Search among crystals of space group R32 that contain aluminium for a given longitudinal speed of sound

The task is to find which of 9 crystals of space group R32 that contain aluminium has a longitudinal speed of sound of 4.826 km/s, within 0.200 km/s. Single-candidate runs with r2SCAN in the unnamed code are used. Table: mean nearest-neighbour distance of the candidates, from earlier calculations.

| candidate | mean nearest-neighbour distance (Å) |
|---|---|
| YAlO3 | 2.007 |
| AlInO3 | 1.970 |
| ScAlO3 | 1.954 |
| AlGaO3 | 1.891 |
| Nb3Al2W3 | 2.607 |
| Ti3Al2Mo3 | 2.564 |
| Ti3Ta3Al2 | 2.636 |
| Ti3Al2W3 | 2.568 |
| Ta3Al2W3 | 2.606 |

Trend for crystals of space group R32 that contain aluminium from earlier results: larger mean nearest-neighbour distance, mostly lower longitudinal speed of sound. The search follows this trend. Ti3Al2Mo3 is taken first. Result: 6.260 km/s. The value is above the target. The next candidate, Ti3Ta3Al2, has a larger mean nearest-neighbour distance (2.636 Å) and gives 4.895 km/s. This is within the tolerance of the target, so this crystal is the one sought.